Determination of the biaxial strain in the (100) plane at which WMo5 (C2/m) reaches a specified density

At which biaxial strain in the (100) plane does the density of WMo5 (C2/m) come to 11.69 g/cm³, to within 0.02 g/cm³? Calculations with PBEsol in CP2K 2026.2 are used to answer this. Calculations are available only at the following settings: 0, +1, +2 and +3 %.

At 0 %, the initial calculation yields 11.81 g/cm³. So far the result is too high. It is known that stretching a crystal usually lowers its density. The search therefore moves to +2 %, which yields 11.55 g/cm³. A linear estimate based on the last two results places the target near +0.9 %. The closest setting that can be used is +1 %, and it yields 11.68 g/cm³. This is close enough to the target of 11.69 g/cm³ to satisfy the tolerance. The search therefore ends, having required three runs.

The following table records every run discussed here, in the sequence of execution.

```
strain (%)	density (g/cm³)
0	11.81
2	11.55
1	11.68
```